Which of 10 films with (10-10) faces that contain copper has a work function of 4.759 eV, within a tolerance of 0.050 eV? To answer this, the work function is computed for each candidate in turn with PBE in Quantum ESPRESSO.

For each candidate the mean nearest-neighbour distance is known from prior calculations, as set out below.

| candidate | crystal structure | film | mean nearest-neighbour distance (Å) |
|---|---|---|---|
| InCuO2(10-10) | R-3m | 5.8 Å | 1.879 |
| Al2Cu(10-10) | CdI2 type | 5.0 Å | 2.452 |
| Al3Cu2(10-10) | P-3m1 | 7.2 Å | 2.486 |
| CuPt(10-10) | R-3m | 3.9 Å | 2.564 |
| NiCu2Ag(10-10) | P-3m1 | 4.6 Å | 2.471 |
| In2Cu3Au3Sb4(10-10) | – | 11 Å, In at the surface | 2.696 |
| Cu3Ag2Au3Sb4(10-10) | – | 11 Å, Ag at the surface | 2.659 |
| CoCu(10-10) | NiAs type | 8.6 Å | 2.448 |
| Cu3Au3Pb2Sb4(10-10) | – | 11 Å, Pb at the surface | 2.699 |
| CuAuSb2(10-10) | – | 11 Å, Sb at the surface | 2.679 |

Among films with (10-10) faces that contain copper, previous calculations indicate that a larger mean nearest-neighbour distance generally accompanies a smaller work function. The search is directed accordingly. The initial candidate, CuAuSb2(10-10), gives a value of 4.336 eV. As the result is too low, Al3Cu2(10-10) is chosen next, its mean nearest-neighbour distance of 2.486 Å being smaller. It produces 4.405 eV. The value lies below the target. The next candidate is therefore CoCu(10-10), with a smaller mean nearest-neighbour distance of 2.448 Å, and its calculation yields 4.793 eV. Accordingly, this is the crystal sought, and no further candidates need to be examined.